Using PBEsol in VASP, we look for the pressure at which the lattice parameter b of YScAlN3 (P2/c) comes to 6.202 Å, with a tolerance of 0.007 Å. For this question, the available settings are 0, 5, 10 and 15 GPa, and we cannot compute any values in between.

At 10 GPa, our first run yields 6.241 Å.

The current value is too high, and pressure usually shortens the lattice parameters. The next setting is therefore 15 GPa. It returns 6.199 Å.

This meets the target of 6.202 Å within the tolerance, and the search finishes after two runs.

An interpolation between the runs gives about 14.64 GPa as the setting for exactly 6.202 Å.